Suppose we want a crystal with a band gap of 1.7 eV, give or take 0.2 eV, among 11 crystals of 5 elements. We calculate the band gap of the candidates one by one with HSE06@PBE, using GPAW. Before these calculations, the structures had been relaxed with another method, PBE. For each candidate we already know the mean atomic mass, as the following table shows.

```
candidate      structure  mean atomic mass (u)
Al4Ga2Sb4AsP        P3m1                 70.03
BaNaZrBiO6        P4/nmm                 55.65
Ba2SrZr2SnO9        P3m1                 53.83
Ag10P2S8ICl3          Cm                 67.93
BaLi2MgP2O8          P-3                 26.10
AlGa3In2As3P3         P1                 65.29
BaSr2MgSi2O8       P-3m1                 37.22
MgZn2CdTe2Se2       Cmm2                 85.08
Li2Pd4BiAsO8        P4mm                 53.22
Li4Hf2WMoO12          C2                 42.83
SrCaWMoO8            I-4                 44.62
```

A useful guide here comes from earlier results for crystals of 5 elements. In these, a higher mean atomic mass is mostly found together with a smaller band gap, and we chose candidates accordingly. We begin the search with Ba2SrZr2SnO9 and obtain a band gap of 5.8 eV. That lies above the target, so we move to MgZn2CdTe2Se2, which has a higher mean atomic mass of 85.08 u. The calculation gives 1.6 eV. So this is the crystal that was sought, and the search ends at this point.